### Matching a wanted minimum direct gap among crystals that contain gallium

We have 9 crystals that contain gallium and want one with a minimum direct gap of 1.49 eV, give or take 0.10 eV. Each candidate gets its own r2SCAN calculation in GPAW 26.7.0. We take the structures as relaxed with PBE and do not relax them again.

For each candidate, the table lists the mean atomic mass, which is known beforehand.

| candidate | structure | mean atomic mass (u) |
|---|---|---|
| YGaPbO4 | I4mm | 61.40 |
| AlGaBAs3 | C222_1 | 55.38 |
| ScAl2GaN4 | Pm | 28.08 |
| GaCuAsCl | I2_12_12_1 | 60.91 |
| AlGa3Cu4O8 | P-3m1 | 38.65 |
| AlGa2InO6 | R3 | 37.72 |
| Al2GaInN4 | P3m1 | 36.82 |
| GaIn2N3 | Cc | 56.90 |
| AlGaInN3 | P3m1 | 42.26 |

Among crystals that contain gallium, a higher mean atomic mass mostly goes with a smaller minimum direct gap, according to earlier results. The search uses this to pick its next candidate.

1. For GaIn2N3, the first candidate, the calculation returns 0.50 eV.
2. Since the value lies below the target, we choose AlGaInN3 for its lower mean atomic mass, 42.26 u. Its result is 1.11 eV.
3. A linear estimate from the last two results points to a mean atomic mass near 33.14 u. The closest candidate left is Al2GaInN4, at 36.82 u, which yields 1.42 eV.

That matches the target of 1.49 eV, and the search ends after three runs.